**Which of the crystals that contain antimony reaches a given effective hole mass**

The question here is which of 11 crystals that contain antimony reaches an effective hole mass of 0.203 mₑ, within 0.030 mₑ. Candidates are calculated one after the other with GLLB-SC, using GPAW. The geometries were not relaxed with the method used for the values here, but with PBE. Previous calculations provide the band gap of each candidate. They are summarised in the table below.

| candidate | band gap (eV) |
|---|---|
| Na4Au2SbAs (Amm2) | 1.343 |
| GeSnSb4Se8 (P1) | 0.339 |
| Al2InSb3 (P3m1) | 1.133 |
| BaSrMg4Sb4 (P-3m1) | 1.913 |
| Li3Sb (Fm-3m) | 1.663 |
| Cs3Sb2Cl9 (P321) | 3.762 |
| AlSb (wurtzite) | 1.840 |
| Al2GaSb3 (P3m1) | 0.801 |
| Al2SbP (R3m) | 1.240 |
| TaFeSb (half-Heusler) | 1.665 |
| GeSnSb4Te8 (P1) | 0.366 |

The choice of candidates is guided by earlier results for crystals that contain antimony. In these, a larger band gap has mostly come with a larger effective hole mass.

The search begins with Cs3Sb2Cl9, which gives 1.003 mₑ.

That is above the target. The next candidate therefore has a smaller band gap: Na4Au2SbAs, at 1.343 eV, which gives 0.561 mₑ.

To bring the result down, the search picks a crystal with a smaller band gap: GeSnSb4Se8 (0.339 eV). It gives 0.203 mₑ.

This crystal fits the search, and no further candidates are needed.